### Candidate search by formation energy across crystals of space group Fddd

To find which of 9 crystals of space group Fddd reaches a formation energy of -1.91 eV/atom (within 0.08 eV/atom), candidates were run one by one with PBE+U in VASP 6.6.1.

For each candidate, the volume per atom is already known from earlier calculations:

```
candidate   volume per atom (Å³)
Na4Cr2O5                   12.67
Eu2LuGe3                   26.14
Ni2HgP2O8                  12.37
BaCr2P2O10                 12.11
SrCr2P2O10                 11.62
Li3Mn2AuO4                 12.32
Fe2HgN2O8                  11.47
CaCr2P2O10                 11.19
SrMn2P2O10                 11.87
```

As earlier results for crystals of space group Fddd show, a larger volume per atom usually means a higher formation energy. Candidates are chosen with this in mind.

A first calculation for BaCr2P2O10 returns -2.58 eV/atom.

That is too low, so a crystal with a larger volume per atom is next: Na4Cr2O5, with a volume per atom of 12.67 Å³. It gives -1.93 eV/atom.

Since this crystal fits, the search stops after two runs.